The task was to find the biaxial strain in the (0001) plane at which the band gap of BN (P6_3/mmc) reached 3.300 eV, within 0.020 eV. This was determined with PBEsol calculations in Quantum ESPRESSO. Before these calculations, all structures were relaxed with rev-vdW-DF2. Runs were restricted to -2, -1, 0, +1 and +2 %.

The search started at -1 %, which gave 3.523 eV. Too high. A further run at +1 % was made to establish the direction and returned 3.368 eV. The last two runs, joined by a straight line, indicated about +1.9 %. At +2 %, the closest available, the result was 3.289 eV. This was within the tolerance, and the search ended after three runs.

All runs from the steps above were collected in the table below, earliest first.

```
strain (%)  band gap (eV)
-1                  3.523
1                   3.368
2                   3.289
```